The task is to find the thickness of a film with (010) faces at which MgZn3SeS3 (Cm) has an electron affinity of 2.93 eV, within 0.02 eV. Calculations with TPSS, run in VASP, provide the answer. The structures themselves come from an earlier relaxation with PBEsol. The available runs cover 3.9, 5.8, 7.8 and 9.7 Å and nothing in between.

Starting from 5.8 Å, the calculation gives 3.12 eV.
The value is above the target. One point gives no direction, so we try 3.9 Å next and get 2.94 eV.
With the target reached within the tolerance, no further runs are needed. In total the search took two runs.